In this exercise we look for the share of Zn replaced by Cd at which Zn5TeS4 (I-4m2) has a volume per atom of 26.376 Å³, within 0.300 Å³. The calculations are done with PBEsol in the unnamed plane-wave code. Runs are available only at 0, 40, 60, 80 and 100 %, and no intermediate settings may be used.

Our first run is made at 80 %, and it gives 25.172 Å³. That lies too low, but with only one result we cannot yet tell which way to move. A second run at 40 % gives 22.900 Å³. The last step went the wrong way, so we try 100 %, on the other side. This gives 26.406 Å³. Since this is close enough to the target of 26.376 Å³, no further runs are needed. Interpolation between the calculated points puts the setting for exactly 26.376 Å³ at roughly 99.5 %.